### Identifying which of the crystals that contain oxygen meets a set onset of strong absorption

Among 12 crystals that contain oxygen, a crystal with an onset of strong absorption of 1.8 eV, within 0.1 eV, was sought. Candidates were calculated one after another using r2SCAN+rVV10 in VASP 6.6.1. For each candidate, band gap was available from earlier calculations and is shown here.

```
candidate         band gap (eV)
BiFeO3 (P4mm)               1.6
Ge3SnO6 (R3)                3.2
Mn3WO6 (R-3)                1.0
LaFeO3 (P4mm)               1.6
Ge2O3 (R-3)                 3.1
PdGeO3 (C2/m)               0.8
Lu2Ge2O5 (P-3m1)            0.7
Mn3MoO6 (R-3)               0.3
GeSn3O6 (R3)                2.9
SnPb5O8 (P-1)               2.8
In2Ge2O5 (P-3m1)            0.5
CO2 (Cmce)                  7.2
```

For crystals that contain oxygen, earlier results indicated that onset of strong absorption mostly rose with band gap, with a larger band gap giving a higher onset of strong absorption. Candidates were chosen accordingly.

Ge3SnO6 was calculated first and gave 3.7 eV. To bring the value down toward the target, BiFeO3 was taken next for its smaller band gap of 1.6 eV. The result was 2.4 eV. Since the last result exceeded the target, PdGeO3 was tried next, as its band gap of 0.8 eV was smaller. It gave 4.2 eV. The result for PdGeO3 did not follow the rule of thumb and moved away from the target. Band gap was evidently not all that mattered, and further candidates were calculated. Being too high, the value called for a crystal with a smaller band gap. Mn3MoO6, at 0.3 eV, was chosen and gave 0.6 eV. The last two results, joined by a straight line, suggested a band gap of about 0.5 eV. The next run was therefore for In2Ge2O5, at 0.5 eV, and gave 1.8 eV. Its result lay close enough to the target of 1.8 eV, so this was the crystal that was looked for.